The aim is to determine the pressure at which the volume per atom of CaCO3 (R-3c) reaches 10.896 Å³ to within 0.040 Å³. The question is addressed through calculations with LDA in CP2K. Runs were possible at 0, 2.5, 5 and 7.5 GPa only, and the discussion below is confined to these settings.

Beginning at 0 GPa, the first run returns 11.778 Å³. At 5 GPa, the calculation gives 11.175 Å³. This setting was selected because the preceding value was too high and because pressure lowers the volume per atom.

A linear estimate based on the last two runs places the target near 7.3 GPa. The closest setting that can be used is 7.5 GPa, and there the result is 10.920 Å³. The deviation from the target is within the tolerance. The search is accordingly complete after three runs.